For 10 crystals of space group Imm2, the aim was to find one with a mean nearest-neighbour distance of 2.530 Å, within 0.030 Å. The mean nearest-neighbour distance was obtained one candidate at a time, with SevenNet-0 in SevenNet. For each candidate, the mean atomic mass, which was known beforehand, is given in the following table.

| candidate | mean atomic mass (u) |
|---|---|
| GaSn | 94.2 |
| SiSn | 73.4 |
| BaSrPb2O6 | 73.5 |
| Zn3Te2Se | 88.4 |
| Hf2Ti2NbC2N3 | 61.2 |
| Cd2SnTe2Se | 113.0 |
| Nb2PbS | 106.3 |
| AlGaTlSb3 | 111.1 |
| Sc2Al2GaN5 | 28.4 |
| VW3Si5 | 82.5 |

The candidates were chosen with the help of earlier results for crystals of space group Imm2, in which a higher mean atomic mass mostly goes together with a larger mean nearest-neighbour distance. The first calculation was done for Zn3Te2Se and gave a mean nearest-neighbour distance of 2.561 Å. The result exceeded the target, and VW3Si5, whose mean atomic mass was 82.5 u, was chosen for its lower mean atomic mass. It gave 2.572 Å. The rule of thumb did not hold for VW3Si5: its result lies further from the target. So more than the mean atomic mass counts, and further candidates were calculated. To bring the result down, SiSn was taken next, as its mean atomic mass of 73.4 u is lower. It gave 2.536 Å. This agrees with the target of 2.530 Å within the tolerance, and the search was concluded with this crystal. In total, three runs were made.